### Search among crystals of space group Pc that contain phosphorus for a given density

Aim: find which of 8 crystals of space group Pc that contain phosphorus has a density of 7.1 g/cm³, within 0.2 g/cm³. The density is calculated with PBE in the unnamed code, one candidate at a time.

The candidates, with their known mean atomic mass:

| candidate | mean atomic mass (u) |
|---|---|
| TaSbP4O10 | 37 |
| Ta2AsP | 117 |
| Cd2Sn2AsP3 | 79 |
| TaBiP4O10 | 42 |
| Al2In2BiSbP2 | 85 |
| TaAsP4O10 | 34 |
| TaNbP2 | 84 |
| Nb2AsP | 73 |

The choice uses a trend seen before in crystals of space group Pc that contain phosphorus. Crystals of this kind with a higher mean atomic mass mostly have a higher density.

1. Run 1 is for TaAsP4O10. It gives 3.7 g/cm³.
2. The last result is too low, so the search moves to a higher mean atomic mass. Nb2AsP (73 u) gives 7.2 g/cm³.

It meets the target of 7.1 g/cm³ within the tolerance. The search stops after two runs.